Calculations with PBE in GPAW were used to find which of 9 crystals of space group Pmn2_1 that contain antimony has a mean nearest-neighbour distance of 2.7118 Å, within 0.0070 Å. We calculated one candidate at a time.

The mean atomic mass of each candidate is already known and is listed below.

```
candidate,mean atomic mass (u)
AlInSbAs,84.62
Ga2SbAs,84.03
GaInSb2,107.02
InCu2Sb,90.92
In2SbAs,106.58
CoSbS,70.92
Ga6BiSbAs4,87.40
InNi2Sb,88.49
AlGaInSb3,96.13
```

For crystals of space group Pmn2_1 that contain antimony, earlier results indicate that the mean nearest-neighbour distance is mostly larger where the mean atomic mass is higher. The choice of candidates follows this trend.

GaInSb2 was calculated first and gave a mean nearest-neighbour distance of 2.7324 Å. The last result exceeded the target. We therefore moved to a lower mean atomic mass and calculated AlGaInSb3 (96.13 u), obtaining 2.7135 Å. It is therefore the crystal that was looked for. The search required two runs.